We seek the strain along [11-20] under uniaxial stress at which the volume per atom of WO3 (P6/mmm) comes to 14.849 Å³, within 0.030 Å³. Each run is a calculation with r2SCAN in the unnamed plane-wave code. The available runs are limited to -2.4, -1.2, 0, +1.2 and +2.4 %.

A first calculation at 0 % gives 14.930 Å³. The value so far is too high. It is known that stretching a crystal usually gives it more volume. The next setting is therefore -1.2 %, on the side this points to. It gives 14.800 Å³. Between the neighbouring settings -1.2 % and 0 %, the result passes the target of 14.849 Å³. Neither setting comes within the tolerance. The closest value belongs to -1.2 % and is 14.800 Å³. An estimate by straight-line interpolation gives about -0.7 % for the target.